**Selecting among crystals of space group R-3m by effective electron mass**

We search 8 crystals of space group R-3m for one with an effective electron mass of 0.142 mₑ. A deviation of up to 0.020 mₑ is accepted. Each candidate is calculated in turn with r2SCAN+rVV10 in VASP.

The following table lists the minimum direct gap of the candidates. Each value is taken from earlier calculations.

```
candidate    minimum direct gap (eV)
AlSiSe                          2.06
SnPbI4                          2.22
GeSb2Te4                        0.43
ZrNCl                           2.45
Tl2O                            0.89
NaCuBr2                         1.89
Pb4Sb2Te2S5                     0.43
Al4C3                           2.36
```

Within crystals of space group R-3m, crystals with a larger minimum direct gap mostly show a larger effective electron mass. This comes from earlier results. It guides which candidate we try.

The first crystal tried is Tl2O. The result is 0.171 mₑ.

Since the result is too high, the next candidate has a smaller minimum direct gap. It is GeSb2Te4, whose minimum direct gap is 0.43 eV. The calculation gives 0.141 mₑ.

This value is close enough to 0.142 mₑ. The search is complete after two runs.